Goal: find the strain along [001] under uniaxial stress at which the density of FeCo2Pt (Cm) reaches 12.868 g/cm³, within 0.008 g/cm³. Calculations with EAM in LAMMPS 22 Jul 2025 answer this. We can run at -1.5, -0.75, 0, +0.75 and +1.5 %, nothing in between.

First run at 0 % gives 12.954 g/cm³.
Next run: +0.75 %, chosen because the value is too high and stretching a crystal usually lowers its density. It gives 12.914 g/cm³.
A linear estimate from the last two runs points to about +1.61 %. The closest available setting, +1.5 %, gives 12.871 g/cm³.
Target reached within the tolerance after three runs, so no further runs are needed.